Finding the biaxial strain in the (0001) plane for a set mean nearest-neighbour distance in HfWN2 (P-6m2)

This entry finds the biaxial strain in the (0001) plane at which the mean nearest-neighbour distance of HfWN2 (P-6m2) reaches 2.2146 Å, within 0.0020 Å. Calculations with optB88-vdW in CP2K supply each value. Only the settings 0, +1.5, +3 and +4.5 % are available for this search.

The search begins at 0 %, which yields 2.1911 Å.

So far the result is too low, and stretching a crystal usually moves its atoms apart. The next run therefore uses +1.5 % and yields 2.2031 Å.

A straight line through the last two runs reaches the target at about +2.9 %. The nearest available setting is +3 %, and it gives 2.2157 Å.

This meets the target of 2.2146 Å within the tolerance, so no further run follows.